A crystal with a formation energy of -2.30 eV/atom, within 0.10 eV/atom, is sought among 16 crystals that contain vanadium. One candidate at a time is calculated with PBE in GPAW. For all candidates, the mean atomic mass is known in advance, as listed below.

| candidate | structure | mean atomic mass (u) |
|---|---|---|
| Ta3VS10 | P4mm | 65 |
| Sr2VSbO6 | P4/mmm | 44 |
| TiVC2 | Imma | 31 |
| VO2 | P4_2/mnm | 28 |
| VSn3S8 | R-3m | 55 |
| TiV2WSe8 | C2/m | 80 |
| Hf2TiVO8 | P2/m | 49 |
| TaV2 | cubic Laves | 94 |
| VCo2Si | Heusler | 49 |
| Ta3VMo2C6 | Pm | 71 |
| Zr2V3Zn | R-3m | 67 |
| TiVPb2O6 | P4/mmm | 61 |
| VWC2 | Pmm2 | 65 |
| TiVO4 | P2_1/c | 27 |
| V6FeGe | Pm-3 | 54 |
| VRuO4 | Cmmm | 36 |

We rely on a trend found in earlier results for crystals that contain vanadium. A higher mean atomic mass there mostly comes with a higher formation energy. This trend informs which candidate to try.

Candidate 1 is TiV2WSe8. Its formation energy is -0.58 eV/atom. The value lies above the target. The next choice is VCo2Si, with a lower mean atomic mass of 49 u. It gives -0.43 eV/atom. The value for VCo2Si went the wrong way. This shows that the mean atomic mass is not the only factor. Since the value is too high, TiVO4 is taken next for its lower mean atomic mass of 27 u. The result is -2.62 eV/atom. A linear estimate from the last two results places the target near a mean atomic mass of 30 u. The closest remaining candidate is TiVC2, at 31 u, which gives -0.67 eV/atom. This result is too high, so the next candidate should have a lower mean atomic mass. It is VO2, with a mean atomic mass of 28 u, and gives -2.29 eV/atom. The result agrees with the target of -2.30 eV/atom within the tolerance. This crystal is the one looked for.